Which of 9 crystals of space group Pnnm has a band gap of 2.246 eV, within 0.060 eV? The band gap is calculated with HSE06@PBE in GPAW 26.7.0, one candidate at a time. Each structure was first relaxed with PBE. Already available for all candidates is the mean atomic mass:

| candidate | mean atomic mass (u) |
|---|---|
| RuTe2 | 118.8 |
| La4S3N2 | 75.5 |
| MoP2O8 | 26.0 |
| WP2O8 | 34.0 |
| InS | 73.4 |
| Mg3B2S6 | 26.1 |
| InSe | 96.9 |
| PtO2 | 75.7 |
| Mg3B2Se6 | 51.7 |

Earlier results for crystals of space group Pnnm show that those with a higher mean atomic mass mostly have a smaller band gap. This guides the choice.

For MoP2O8, tried first, the band gap comes out at 2.864 eV.

Too high, hence WP2O8, with mean atomic mass 34.0 u, which is higher. It gives 3.486 eV.

The result for WP2O8 moved away from the target, against the rule of thumb, so mean atomic mass is not all that counts. The search continues. To come down, the search turns to a higher mean atomic mass: PtO2 (mean atomic mass 75.7 u) yields 1.707 eV.

The last two results, joined by a straight line, point to a mean atomic mass near 63.1 u. InS, at 73.4 u, comes nearest and gives 2.210 eV.

This crystal is therefore the answer, found after four runs.